## Finding a wanted density of states near the Fermi level among crystals that contain hafnium

I sought, among 14 crystals that contain hafnium, a crystal with a density of states near the Fermi level of 0.32 states/eV per atom within 0.03 states/eV per atom. The density of states near the Fermi level was computed with r2SCAN in GPAW, one candidate at a time.

I begin with the volume per atom of the candidates, known from earlier calculations and given in the table below.

| candidate | structure | volume per atom (Å³) |
|---|---|---|
| ZrHfSiN3 | P3m1 | 10.5 |
| ZrHfC2 | P4/mmm | 12.8 |
| HfTi3Si2Ge2 | Pmmm | 16.0 |
| Zr2HfCN2 | P3m1 | 12.2 |
| HfC | rock salt | 12.5 |
| Hf2Ni | antifluorite | 19.7 |
| HfMoSi2 | Pmm2 | 16.1 |
| HfCrC2 | R-3m | 10.7 |
| Hf3Ga2Cu4 | P-62m | 15.6 |
| HfTiC2 | R-3m | 11.4 |
| HfW3Si5 | Cm | 14.9 |
| ZrHfTaSi | Pm | 19.3 |
| HfP2 | P6/mmm | 16.1 |
| HfTiRu4Si4 | P4/mmm | 15.2 |

My choice is guided by earlier results for crystals that contain hafnium, in which those with a larger volume per atom mostly also show a higher density of states near the Fermi level.

The first candidate is HfTi3Si2Ge2, with a density of states near the Fermi level of 0.51 states/eV per atom. As the value is too high, I went on to HfW3Si5, whose volume per atom of 14.9 Å³ is smaller. The calculation gives 0.33 states/eV per atom. The calculation for HfW3Si5 gives 0.33 states/eV per atom, which satisfies the target. I needed two runs in all.